**Strain along [100] under uniaxial stress and the transverse strain of ZnCd3S4 (Cm)**

I wanted to know at which strain along [100] under uniaxial stress the transverse strain of ZnCd3S4 (Cm) reaches 0.6 %, within 0.1 %. I answered this with calculations using Stillinger-Weber in LAMMPS 22 Jul 2025. The answer has to come from runs at -2.4, -1.2, +1.2 and +2.4 %, as I cannot run at any other setting.

A first calculation at +1.2 % gives −0.3 %. The current value is too low. From physics, a crystal that is stretched in one direction usually shrinks across it. The next setting is therefore −1.2 %, and there the value is 0.3 %. Taking the last two runs and joining them by a straight line gives about −2.4 % for the target. Running −2.4 %, the closest available, gives 0.6 %. With this result the search is finished, after three runs in total.

The table below lists all runs described above, in the order in which I made them.

```
strain (%)	transverse strain (%)
1.2	-0.3
-1.2	0.3
-2.4	0.6
```